Search for a target minimum direct gap among crystals of three elements

We looked for a minimum direct gap of 4.825 eV, within 0.200 eV, among 10 crystals of three elements. One candidate at a time was calculated with LDA in Quantum ESPRESSO. The calculations used structures that had previously been relaxed with r2SCAN+D3(BJ).

The following table lists the mean atomic mass, which is known for every candidate.

| candidate | structure | mean atomic mass (u) |
|---|---|---|
| SbSI | Pnma | 93.57 |
| Bi4Te3O3 | R3m | 126.67 |
| AsPO4 | Pnma | 28.32 |
| ZrGeTe4 | Cmc2_1 | 112.38 |
| AlHO2 | Cmc2_1 | 15.00 |
| AlB2N3 | R32 | 15.10 |
| ZrSnS4 | P-3m1 | 56.36 |
| In2SeS | P3m1 | 85.17 |
| MgSn5O6 | Pm | 59.49 |
| ZrNCl | R-3m | 46.89 |

In earlier results for crystals of three elements, crystals whose mean atomic mass is higher mostly have a smaller minimum direct gap. We rely on this trend when selecting candidates. The first candidate was In2SeS, with a minimum direct gap of 0.377 eV. The last result fell short of the target. We therefore moved to a lower mean atomic mass and calculated AlHO2 (15.00 u), obtaining 5.429 eV. A straight line through the last two results puts the target at a mean atomic mass of about 23.39 u. Of the remaining candidates, AsPO4 comes nearest, at 28.32 u, and it gave 4.879 eV. It is therefore the crystal that was looked for. The search required three runs.